Aim: find the biaxial strain in the (001) plane at which Sc3Al2InN6 (P4mm) has a mean nearest-neighbour distance of 2.1072 Å (tolerance 0.0020 Å). Method: PBE, run in VASP 6.6.1. The available settings are -0.8, 0, +0.8 and +1.6 %. No runs are possible between or beyond them.

Starting at 0 % gives 2.0956 Å.

Too low so far, and one run does not show which way to move. Second run at -0.8 %: 2.1065 Å. This is close enough to 2.1072 Å, so the search ends here, after two runs.